At which share of Ga replaced by Al does the lattice parameter b of Ga3InO6 (Cm) come to 3.174 Å, within 0.005 Å? We find out with SevenNet-0 in SevenNet. We can run the calculation only at 0, 33.3, 66.7 and 100 %.

Run one uses 100 % and yields 3.070 Å. With the first run placed at the extreme end of the range and its result too low, the search could only move in one direction. 33.3 % was therefore tried next, giving 3.125 Å. The last step goes the right way but not far enough. We move on to 0 %. It gives 3.173 Å. This meets the target of 3.174 Å. The search ends.